# Tuning the mean nearest-neighbour distance of ZnHg3Te4 (P-4m2) by biaxial strain in the (001) plane

Using VASP with LDA, runs at several values of the biaxial strain in the (001) plane are made until the mean nearest-neighbour distance of ZnHg3Te4 (P-4m2) is within 0.0010 Å of 2.7210 Å. Runs are available only at the following settings: -1.2, 0, +1.2 and +2.4 %.

The first run, at +1.2 %, gives 2.7360 Å. The value so far is too high. Since stretching a crystal usually moves its atoms apart, the next setting to try is 0 %, and it gives 2.7284 Å. A linear estimate based on the last two runs suggests -1.2 %. Since -1.2 % is the nearest setting available, that is where the next run goes. It gives 2.7209 Å. This is close enough to 2.7210 Å, so no further runs are needed.

The following table gathers every run described so far, listed in the order they were done.

```
strain (%),mean nearest-neighbour distance (Å)
1.2,2.7360
0,2.7284
-1.2,2.7209
```